## Setting the share of Ti replaced by Hf to reach a chosen distance to the site's neighbours in TiGe2 (Fddd)

For TiGe2 (Fddd), we search for the share of Ti replaced by Hf that brings the distance to the site's neighbours to 2.8712 Å. A result within 0.0001 Å counts as a match. The method is SevenNet-0, and the program is SevenNet. The runs are limited to 0, 8.33, 12.5 and 25 %.

We begin with a run at 0 %. It gives 2.8011 Å. The search started at one end of the range, and the result was too low. That leaves only the settings on one side. I chose 12.5 % for the next run. The result was 2.8709 Å. We moved in the right direction but did not reach the target. So we continue to 25 %. The result is 2.8711 Å. That is close enough to the target of 2.8712 Å. The search stops here.